Question: at which share of Li replaced by Na does the mean nearest-neighbour distance of Li2NbSbO6 (R3) reach 2.0422 Å, within 0.0060 Å? We answer this with MACE-MPA-0 calculations in MACE 0.3.16. Runs can be done at 0, 25, 50, 75 and 100 % and nowhere else. Any answer has to come from one of these settings.

Run 1 is at 100 % and gives 2.0750 Å. Run one sat at the edge of the available settings. The value it gave was too high. So the search can only move one way from here. Next up is 50 %, which gives 2.0253 Å. A straight line through the last two points hits the target near 67 %. Running at 75 %, the closest setting, gives 2.0565 Å. 50 % and 75 % are neighbours among the available settings. Their results bracket the target of 2.0422 Å. Neither result is close enough. The better of the two is 75 %, which gives 2.0565 Å. On a straight line between them, the target would sit at about 64 %.

Below is a record of each run. The first row is the first run made.

| share replaced (%) | mean nearest-neighbour distance (Å) |
|---|---|
| 100 | 2.0750 |
| 50 | 2.0253 |
| 75 | 2.0565 |